**Step by step: reaching a chosen volume per atom in Si2N2O (Cmc2_1) by changing the strain along [001] under uniaxial stress**

Our question is simple to state: what strain along [001] under uniaxial stress brings the volume per atom of Si2N2O (Cmc2_1) to 11.84 Å³, to within 0.01 Å³? Calculations with PET-OMAD-S+D3(BJ) in UPET will tell us. Runs are available at -1, -0.5, 0, +0.5 and +1 % and at no other settings.

We start at 0 % and get 11.75 Å³.
The result is too low, and stretching a crystal usually gives it more volume. Following that, we choose +0.5 % for the next run and obtain 11.79 Å³.
Drawing a straight line through the last two results, we expect the target near +1.13 %. We run at +1 %, the closest setting we can use, and get 11.83 Å³.
That result is close enough to 11.84 Å³, and we can stop.